**TiPt3 (Cu3Au type): isotropic strain required for a specified pressure**

Calculations with PBEsol in the unnamed code are used to find the isotropic strain at which TiPt3 (Cu3Au type) has a pressure of -12.2 GPa, within 0.7 GPa. The workflow accepts +0.6, +1.2, +1.8, +2.4 and +3 % as settings and no others.

The search starts at +3 %, where the result is -18.8 GPa. +1.8 % is chosen next because the value is too low and compressing the lattice raises the pressure. The calculation returns -12.4 GPa. With -12.4 GPa at +1.8 %, the target of -12.2 GPa is met after two runs.